This section describes a search among 13 indium-doped crystals for a change in volume per atom of 4.765 %, with a tolerance of 0.200 %. Calculations are performed with PET-OMat-S in UPET, one candidate at a time. Earlier calculations provide the distance to the site's neighbours for each candidate. These values are collected below.

```
candidate   crystal structure                                                                 defect  mean distance to neighbours (Å)
Sr2TlAsI2               P-6m2  In-doped, +0.75% biaxial strain in the (0001) plane, cell of 24 atoms                           3.5931
SiGeO4                    I-4                                             In-doped, cell of 30 atoms                           2.0478
Mg2CdSnSe4             P4/mmm                                             In-doped, cell of 32 atoms                           2.8654
Ba2AgSi3                 Fddd                                             In-doped, cell of 24 atoms                           2.6407
Al2CdSO3                 R-3m                                             In-doped, cell of 28 atoms                           2.2498
Si3Ge                  Pmc2_1                                             In-doped, cell of 32 atoms                           2.5579
MgGeO3                    R-3                                             In-doped, cell of 40 atoms                           2.1858
Sr4SnO6                  R-3c                                             In-doped, cell of 44 atoms                           2.2308
Ba3LiN               P6_3/mmc                                             In-doped, cell of 30 atoms                           4.1456
GeO2                 P4_2/mnm                                             In-doped, cell of 24 atoms                           2.1034
MgZnO2                   R-3m   In-doped, −1.6% biaxial strain in the (0001) plane, cell of 28 atoms                           2.2169
CdSnPb4Te6              P-3m1                                             In-doped, cell of 36 atoms                           3.2167
TiZnCdSe4                 I-4      In-doped, −3% biaxial strain in the (001) plane, cell of 35 atoms                           2.6346
```

For indium-doped crystals, it is known from earlier results that a larger distance to the site's neighbours is mostly accompanied by a smaller change in volume per atom. This trend is used to select the next candidate.

The calculation of In-doped Ba2AgSi3 is carried out first and gives 2.620 %.

This result is below the target, so a crystal with a smaller distance to the site's neighbours is taken next: In-doped SiGeO4, whose distance to the site's neighbours is 2.0478 Å. It gives 4.666 %.

With this result inside the tolerance, the crystal is identified as the one sought, after two runs.